### A target surface energy among films that contain gallium

Using VASP 6.6.1 and PBE, the surface energy of 12 films that contain gallium is calculated one candidate at a time until a value of 1.230 J/m² within 0.040 J/m² is found. The table below lists the mean nearest-neighbour distance of each candidate, taken from earlier calculations.

| candidate | crystal structure | film | mean nearest-neighbour distance (Å) |
|---|---|---|---|
| GaAlN2(100) | Pca2_1 | 13.7 Å | 1.875 |
| Ga3SbP2(010) | Imm2 | 6.1 Å | 2.429 |
| ScGaO3(001) | C2/m | 11.7 Å | 1.893 |
| AlGaIn2N4(010) | Cm | 8.4 Å | 1.952 |
| GaIn4Sb3As2(11-20) | R3m | 4.5 Å | 2.663 |
| Ga2O3(100) | C2/m | 6.1 Å | 1.888 |
| Ga3As2P(010) | Imm2 | 6.0 Å | 2.424 |
| Ga6AsP5(100) | C2 | 11.8 Å | 2.373 |
| GaAlSb2(010) | Cm | 11.2 Å | 2.768 |
| MnGa(110) | P4/mmm | 15.3 Å | 2.630 |
| GaInN2(11-20) | R3m | 6.8 Å | 1.963 |
| GaW4S8(001) | F-43m | 14.7 Å | 2.338 |

For films that contain gallium, earlier results indicate that the surface energy is mostly lower where the mean nearest-neighbour distance is larger. Candidates are chosen accordingly.

The surface energy of Ga3SbP2(010), taken first, comes out as 0.723 J/m². With the result too low, GaInN2(11-20) is calculated next, as its mean nearest-neighbour distance of 1.963 Å is smaller. The value obtained is 1.235 J/m². This is the crystal that was looked for. The search is concluded after two runs.